Task: among 13 crystals of space group I-4, find one with a band gap of 3.7 eV, within 0.2 eV. I compute one candidate at a time, using PBE in VASP.

Known volumes per atom of the candidates, from earlier calculations:

```
candidate   volume per atom (Å³)
HfWS4                       26.5
Li2CdSiSe4                  24.9
GaCuBS4                     17.8
VInHg2As4                   27.4
Sc2CdO4                     17.4
Ag2ReTcO8                   14.7
Li2CdSiS4                   21.3
LaScTa2O8                   12.8
ZnCu2PbS4                   21.3
Mg2ZnHgTe4                  33.7
NaLaZrHfO6                  13.6
Li2CdSiTe4                  31.7
ZrWS4                       26.9
```

Previous results for crystals of space group I-4 link volume per atom and band gap. Those with a larger volume per atom mostly have a smaller band gap, and I choose on that basis.

VInHg2As4 comes first. It gives 0.0 eV. That is below the target. Next is LaScTa2O8, with a smaller volume per atom of 12.8 Å³. Result: 3.8 eV. So this is the one, and I stop here.